At what biaxial strain in the (001) plane does the density of WSe3 (P4/mbm) reach 5.33 g/cm³, to within 0.01 g/cm³? We answer this with PBE+D3(BJ) calculations in VASP. Calculations are available only at -1.5, -0.75, 0, +0.75 and +1.5 %, so the answer has to be one of these settings.

Starting at +1.5 %, we find 5.08 g/cm³.

0 % is the next choice: the value is too low, and stretching a crystal usually lowers its density. It yields 5.21 g/cm³.

From a straight line through the two latest points, the target should lie at roughly -1.38 %. A run at -1.5 %, the nearest setting to this, yields 5.33 g/cm³.

That is close enough to 5.33 g/cm³, and the search stops after three runs.

The runs described above are listed below in the order in which they were carried out.

<table>
<tr><th>strain (%)</th><th>density (g/cm³)</th></tr>
<tr><td>1.5</td><td>5.08</td></tr>
<tr><td>0</td><td>5.21</td></tr>
<tr><td>-1.5</td><td>5.33</td></tr>
</table>